Of 15 crystals of space group P4/nmm, one is sought whose transverse speed of sound is 3.84 km/s, within 0.10 km/s. Runs use PET-MAD-S 1.6 in UPET, one candidate after another. Values of mean nearest-neighbour distance for the candidates come from earlier calculations and are given below.

| candidate | mean nearest-neighbour distance (Å) |
|---|---|
| CsZnBi | 3.188 |
| CsRbNaScF6 | 2.250 |
| MgCuP | 2.484 |
| CaCuAs | 2.707 |
| VWN | 2.124 |
| MgAgP | 2.619 |
| HfSiSe | 2.669 |
| MoSiAs | 2.547 |
| HfTiN2 | 2.112 |
| TaNbN | 2.226 |
| WMoO6 | 1.801 |
| WSe3 | 2.336 |
| SrAgSeCl | 2.857 |
| TaRuGe | 2.617 |
| TaNb | 2.867 |

In earlier results for crystals of space group P4/nmm, the transverse speed of sound was mostly lower where the mean nearest-neighbour distance was larger. This rule, limited to crystals of space group P4/nmm, informs the selection.

For CsZnBi, the first candidate, the transverse speed of sound is 1.24 km/s.

Too low. The next candidate should have a smaller mean nearest-neighbour distance, so HfTiN2 (2.112 Å) is tried. It gives 3.76 km/s.

That result meets the target of 3.84 km/s, and the search stops after two runs.